## Search over biaxial strain in the (001) plane for a target Fermi velocity of TiMo (Cmmm)

This search looks for the biaxial strain in the (001) plane that gives TiMo (Cmmm) a Fermi velocity of 4.48 ×10⁵ m/s, within 0.01 ×10⁵ m/s. All runs use PBE in VASP. The available settings are -1, -0.5, 0, +0.5 and +1 %. No others can be run.

First setting 0 %. The value comes out as 4.40 ×10⁵ m/s.

The value lies below the target. A second run at +1 % should show the direction. It gives 4.48 ×10⁵ m/s.

This is close enough. The search is complete after two runs.